This section searches 10 crystals that contain chromium for one whose maximum atomic spin moment equals 2.690 μB, allowing a deviation of 0.070 μB. Each candidate is calculated separately in VASP with PBEsol. Values of the volume per atom, obtained in earlier calculations, are available for all candidates and are given below.

```
candidate   structure  volume per atom (Å³)
CrGeTeSe          R3m                 21.62
MgCr4S6           R-3                 15.03
Hf2Ti2CrN5       I4mm                 10.13
CrAuO2           R-3m                 11.76
V4CrN5           I4/m                  8.45
CrSiO4           Cmmm                  8.63
K3NaCrCl6        R-3m                 28.22
HfCrCuSe4        P2/m                 19.48
CrO2         fluorite                  8.40
MnCrB7C            Pm                  7.07
```

The choice of candidates draws on earlier results for crystals that contain chromium, which indicate that a larger volume per atom mostly goes together with a larger maximum atomic spin moment.

For CrO2, the first crystal considered, the maximum atomic spin moment comes out as 2.146 μB.

This value is too low, so a crystal with a larger volume per atom is considered next: CrAuO2, whose volume per atom is 11.76 Å³. It gives 2.806 μB.

A straight line through the last two results places the target at a volume per atom of about 11.17 Å³. Of the remaining candidates, Hf2Ti2CrN5 comes nearest, with 10.13 Å³, and it gives 2.324 μB.

Judging from the results and the rule that guided the search, the wanted crystal should have a volume per atom between 10.13 Å³ and 11.76 Å³. Since no untried candidate falls in this range, the search stops at this point. In all, three runs were made. The closest was CrAuO2, at 2.806 μB, compared with a target of 2.690 μB.